A maximum atomic spin moment target and a screen of crystals of three elements

Among 14 crystals of three elements, which one reaches a maximum atomic spin moment of 6.6 μB, within 0.2 μB? Candidates are calculated one by one with PBE+U in VASP. From earlier calculations, the volume per atom of each candidate is already known:

```
candidate          volume per atom (Å³)
Ca5Mn4O9 (Cm)                      12.8
Gd2Zn6Ge3 (P-62m)                  18.6
Lu3NiO6 (Cmc2_1)                   12.5
SrEu2As4 (Fdd2)                    28.5
Ba2V2O7 (Cmcm)                     13.5
ScMn4O8 (P6_3mc)                   11.4
Mg3CrO5 (P4/nmm)                   11.5
Cr7Ag6O14 (R-3)                    12.0
GdPt2C (P6_222)                    16.7
Al4CoO7 (C2/c)                     11.7
Eu2FeB4 (Ibam)                     18.0
Gd3MgCo8 (R3m)                     15.2
Mg4FeO5 (C2/m)                      9.8
Sr2Co2O5 (Cc)                      13.7
```

Among crystals of three elements, a larger volume per atom mostly goes with a larger maximum atomic spin moment, at least in earlier results. That is a useful guide here.

1. Starting with Sr2Co2O5, the result is 2.9 μB.
2. With the last result too low, Gd2Zn6Ge3 follows (volume per atom 18.6 Å³, which is larger), and it gives 6.9 μB.
3. The last two results, joined by a straight line, reach the target at a volume per atom of about 18.2 Å³. So next is Eu2FeB4, with 18.0 Å³, giving 6.7 μB.

Close enough: this is the crystal that was wanted.